**Finding the strain along [100] under uniaxial stress that gives Si3Ge2SnC2 (Cm) a target mean nearest-neighbour distance**

At which strain along [100] under uniaxial stress does the mean nearest-neighbour distance of Si3Ge2SnC2 (Cm) come to 2.076 Å, within 0.001 Å? We answer this with PBE calculations in GPAW 26.7.0. Runs are available at -2, -1, 0, +1 and +2 % and at no other setting.

A first calculation at 0 % gives 2.087 Å.

The value so far is too high. Since stretching a crystal usually moves its atoms apart, the search moves to -2 %, which gives 2.076 Å.

The result lies within the tolerance, which ends the search after two runs.